Finding the strain along [001] under uniaxial stress that gives TiRh (P4/mmm) a chosen volume per atom

The goal is the strain along [001] under uniaxial stress at which TiRh (P4/mmm) has a volume per atom of 14.483 Å³, to within 0.007 Å³. Each run uses PBEsol in SIESTA 5.4.2. Calculations can be done for -3, -1.5, 0, +1.5 and +3 % and for no other setting.

Start at 0 %. This gives 14.513 Å³. So far the result is too high. We know that stretching a crystal usually gives it more volume. That points to −1.5 %, which gives 14.483 Å³. This is within the tolerance. The search ends.